**Determination of the biaxial strain in the (0001) plane that gives TaNbC (P3m1) a specified density**

Calculations with PBEsol in VASP are used to find the biaxial strain in the (0001) plane at which the density of TaNbC (P3m1) comes to 11.52 g/cm³, to within 0.03 g/cm³. Calculations are available only at -1.5, -0.75, 0, +0.75 and +1.5 %.

Starting at -1.5 %, the calculation gives 11.79 g/cm³. So far the result is too high. It is known that stretching a crystal usually lowers its density. The search therefore moves to 0 %, and the result there is 11.54 g/cm³. This lies within the tolerance, and no further runs are required.